Finding the pressure that gives Si3Ge (R3m) a set density

The pressure is sought at which the density of Si3Ge (R3m) comes to 3.31 g/cm³ (tolerance 0.01 g/cm³). Method: LDA in CP2K 2026.2. The available settings are 0, 1, 2, 3 and 4 GPa, and no others.

The run at 1 GPa comes out at 3.28 g/cm³.
The value is too low. Since pressure raises the density, the next setting is 2 GPa, which gives 3.31 g/cm³.
This is within the tolerance of the target, so the search ends.